# Which of the crystals that contain tantalum meets a target density

The aim is to find, among 8 crystals that contain tantalum, one with a density of 9.120 g/cm³, give or take 0.200 g/cm³. Candidates are calculated one by one with PBE+D4 in VASP.

The table below gives the known mean atomic mass of each candidate.

```
candidate         structure  mean atomic mass (u)
TaTe              CsCl type                 154.3
TaSi2                P6_222                  79.0
TaS                 WC type                 106.5
TaN                  P6/mmm                  97.5
Ta2S                 P4/mmm                 131.3
TaS2               P6_3/mmc                  81.7
TaS2              CdI2 type                  81.7
KTaO3      cubic perovskite                  53.6
```

Previous results for crystals that contain tantalum point to a simple pattern. Where the mean atomic mass is higher, the density is mostly higher as well, and the search follows that.

For the first candidate, KTaO3, the calculated density is 6.885 g/cm³. Too low, so the next pick has a higher mean atomic mass. That is TaSi2, at 79.0 u, and it comes out at 9.159 g/cm³. This crystal fits the target, and the search ends here.